The aim is to find, among 12 crystals of space group P3m1, one with an effective electron mass of 0.368 mₑ (tolerance 0.020 mₑ). Candidates are calculated one by one using PBE in CP2K. Structures were taken as relaxed with PBEsol prior to the calculations reported here.

Previous calculations supply the band gap of each candidate, shown in the table that follows.

\begin{tabular}{lr}
\hline
candidate & band gap (eV) \\
\hline
HfSi2SnO8 & 2.960 \\
Y3ScGa4In4N12 & 1.271 \\
Mg8SeS7 & 2.624 \\
Y3Sc2GaN6 & 0.304 \\
TiSiSn2O8 & 2.907 \\
Y4AlGaAs6 & 0.564 \\
YScN2 & 1.297 \\
ScBi3O6 & 1.478 \\
MgZn2CdO4 & 0.437 \\
Ga3InB2N6 & 0.925 \\
Y3Al2InN6 & 1.321 \\
ScAlGa2N4 & 2.637 \\
\hline
\end{tabular}

Earlier results for crystals of space group P3m1 show that those with a larger band gap mostly have a larger effective electron mass, and this guided the choice of candidates. Mg8SeS7 is calculated first and gives 0.247 mₑ. With the result too low, the next choice is HfSi2SnO8, which has a larger band gap (2.960 eV). The calculation gives 1.012 mₑ. Draw a straight line through the last two results. It reaches the target near a band gap of 2.677 eV. The closest remaining candidate is ScAlGa2N4 (2.637 eV), and it gives 0.261 mₑ. Taking the last two results as points on a straight line places the target at a band gap near 2.683 eV. With 2.907 eV, TiSiSn2O8 is the nearest remaining candidate. It gives 0.678 mₑ. The search was closed at this point. Its rule, together with the values found so far, narrows the band gap of the crystal sought to between 2.637 eV and 2.907 eV. None of the candidates still untried lies within that range, and the closest result remains ScAlGa2N4's, at 0.261 mₑ.